# Finding a wanted density of states near the Fermi level among crystals of space group Amm2

The aim is to find which of 10 crystals of space group Amm2 has a density of states near the Fermi level of 0.095 states/eV per atom, within 0.009 states/eV per atom. The density of states near the Fermi level is calculated with rev-vdW-DF2 in CP2K 2026.2, one candidate at a time. The following table summarizes the mean nearest-neighbour distance of the candidates, as obtained in earlier calculations.

| candidate | mean nearest-neighbour distance (Å) |
|---|---|
| Ca2GaGe | 2.89 |
| Ca2GaSn | 3.02 |
| Ta2VCN2 | 2.01 |
| TaCr2WP4 | 2.38 |
| Si4GeC3 | 1.97 |
| GePb4C3 | 2.41 |
| Ca2GaPb | 3.06 |
| Ca2GaSi | 2.84 |
| Ta2WCN2 | 2.06 |
| Ta2NbCN2 | 2.10 |

In earlier results for crystals of space group Amm2, those with a larger mean nearest-neighbour distance mostly had a higher density of states near the Fermi level. The search relies on this trend when choosing candidates.

Starting with Ca2GaSn, the search obtains a density of states near the Fermi level of 0.330 states/eV per atom.

Since the result is above the target, a crystal with a smaller mean nearest-neighbour distance is chosen next. This is Ta2WCN2, whose mean nearest-neighbour distance is 2.06 Å, and its result is 0.134 states/eV per atom.

This is too high, so the next candidate should have a smaller mean nearest-neighbour distance: Si4GeC3, with 1.97 Å. It gives 0.098 states/eV per atom.

This is close enough to the target of 0.095 states/eV per atom, and the search among the crystals ends here.